At which thickness of a film with (110) faces does the mean nearest-neighbour distance of ZnSe (zinc blende) reach 2.4317 Å, within 0.0007 Å? Calculations with SevenNet-l3i5 in SevenNet 0.13.0 are used to find out. The available settings are limited to 6, 8, 10 and 12 Å.

Run one is at 12 Å and comes out at 2.4470 Å.

Run one used an extreme setting, and its value was too high. That leaves settings on one side only, and 10 Å comes next, giving 2.4468 Å.

The result moved toward the target without reaching it, so 8 Å comes next. It gives 2.4344 Å.

Still not far enough, although the direction was right. At 6 Å, the result is 2.4321 Å.

This result is within tolerance, and the search is done.

Below is a summary of all runs, in the same order in which they were carried out.

```
thickness (Å)  mean nearest-neighbour distance (Å)
12                                          2.4470
10                                          2.4468
8                                           2.4344
6                                           2.4321
```